**Picking one of the crystals of space group P4/mcc that contain phosphorus by its formation energy**

Using PBE in VASP 6.6.1, I went through 9 crystals of space group P4/mcc that contain phosphorus one at a time to find one with a formation energy of -0.18 eV/atom, allowing 0.02 eV/atom.

I started from the volume per atom values that earlier calculations had produced for the candidates:

| candidate | volume per atom (Å³) |
|---|---|
| Ta4FeP | 15.8 |
| NiMo4P | 14.1 |
| Zr4MnP | 19.0 |
| Sc4CoP | 19.0 |
| Tb4CoP | 24.1 |
| Mn4CoP | 10.9 |
| Ta4NiP | 15.7 |
| Ta4MnP | 16.0 |
| CoW4P | 14.2 |

I relied on a trend seen in earlier results for crystals of space group P4/mcc that contain phosphorus: a larger volume per atom mostly came with a lower formation energy.

1. The first candidate was Tb4CoP, and its formation energy came out as -0.48 eV/atom.
2. Since the value was too low, I went for Zr4MnP, with a smaller volume per atom of 19.0 Å³. It came out at -0.51 eV/atom.
3. The step to Zr4MnP led away from the target, against expectation, so the volume per atom did not tell the whole story. The search continued. Since the value was too low, I went for NiMo4P, with a smaller volume per atom of 14.1 Å³. It came out at -0.19 eV/atom.

With this crystal inside the tolerance, the search was complete after three runs.